The aim here is to find the share of Mg replaced by Zn at which MgO (rock salt) has a mean nearest-neighbour distance of 2.128 Å, within 0.002 Å. The mean nearest-neighbour distance was calculated with r2SCAN in the unnamed code. Only the settings 0, 25, 50, 75 and 100 % are accessible in these calculations.

At 100 %, the first calculation yields 2.134 Å. Because the first run was made at an extreme setting and its value came out too high, the search can move in one direction only. With 75 %, the result is 2.127 Å. With this, the target of 2.128 Å is met within the tolerance, and the search is finished after two runs.